The goal is a density of 11.935 g/cm³ for TaNbN (Cm), within 0.006 g/cm³. The setting varied is the strain along [100] under uniaxial stress. Calculations use r2SCAN in VASP 6.6.1. Calculations are restricted to the settings -0.8, 0, +0.8 and +1.6 %.

At 0 %, the first run gives 11.896 g/cm³. The current value is too low. It is known that stretching a crystal usually lowers its density. The search therefore moves to -0.8 %, which gives 11.935 g/cm³. The result matches the target of 11.935 g/cm³ within the tolerance. No further runs are needed.